Sought: a crystal, out of 12 crystals of three elements, whose bulk modulus is within 7.00 GPa of 267.80 GPa. Method: PET-MAD-S 1.6. Program: UPET. One candidate per run. The candidates and their mean nearest-neighbour distance, taken from earlier calculations:

```
candidate,mean nearest-neighbour distance (Å)
Ga5In2As7 (Cm),2.48
Ti3AlSi2 (P6_3/mmc),2.54
GaWB (Cmcm),2.17
Hg4SeS3 (Pmm2),2.58
In4AsN3 (P-43m),2.26
K4Se3S3 (P1),2.60
TiInN2 (P4/nmm),2.13
Hf2CN (P4/mmm),2.29
TaNb7N8 (Fmm2),2.23
Mg2TaN3 (C2/m),2.13
V3WP4 (P-3m1),2.39
Cu9Au2Pt (P-3m1),2.61
```

Trend for crystals of three elements from earlier results: larger mean nearest-neighbour distance, mostly lower bulk modulus. The search follows this trend. The search begins with V3WP4, for which the calculated bulk modulus is 187.52 GPa. Too low. Moving to a smaller mean nearest-neighbour distance, TaNb7N8 (2.23 Å) is calculated next and gives 263.93 GPa. This meets the target within the tolerance, and the search among the crystals ends here.